The goal is a crystal with a bulk modulus of 75 GPa, within 3 GPa, from a pool of 10 crystals of space group P-43m that contain sulfur. Calculations with PBE, run in VASP 6.6.1, check the candidates one by one. From earlier calculations, the mean nearest-neighbour distance of each candidate is already known:

```
candidate  mean nearest-neighbour distance (Å)
Ag4SO                                     2.13
Y3BePS4                                   2.38
Zn3BeS4                                   2.22
Cu4SO                                     1.91
Cs4SnS4                                   2.93
Rb4SnS4                                   2.86
Rb4SeS4                                   2.83
Li3SbS4                                   2.44
K4SnS4                                    2.79
Zn3CdS4                                   2.39
```

Within crystals of space group P-43m that contain sulfur, earlier results link a larger mean nearest-neighbour distance to a lower bulk modulus in most cases. That link steers the choice. For Zn3CdS4, the first candidate, the result is 65 GPa. The result lies below the target. We move to a crystal with a smaller mean nearest-neighbour distance, Zn3BeS4 (2.22 Å), and get 75 GPa. This is the crystal the search was looking for, found after two runs.